Crystals of space group Cc: crystal with a given band gap

Of 13 crystals of space group Cc, one with a band gap of 3.78 eV, within 0.10 eV, is sought. Each candidate is calculated in turn with SCAN in VASP. The geometries used here come from a relaxation with PBEsol. The mean atomic mass of each candidate is already known:

```
candidate  mean atomic mass (u)
AlGa3Sb4                     90
TaNbSb2                     129
HfGe2N4                      54
Cu2SnS3                      57
Zn3GaBN4                     37
Si2GeN4                      26
Al2AsP                       40
SiGeN2O                      29
HfSi2N4                      42
Zn3AlGaN4                    39
Al2GaSb3                     81
Si2PbN4                      46
Ge2SiN4                      33
```

In earlier results for crystals of space group Cc, the band gap is mostly smaller where the mean atomic mass is higher. This is used to select among the candidates.

First, Cu2SnS3. Result: 0.00 eV. The result falls short of the target. Next: Si2GeN4, whose mean atomic mass is lower (26 u). Result: 3.72 eV. This crystal is the one sought, and the search ends.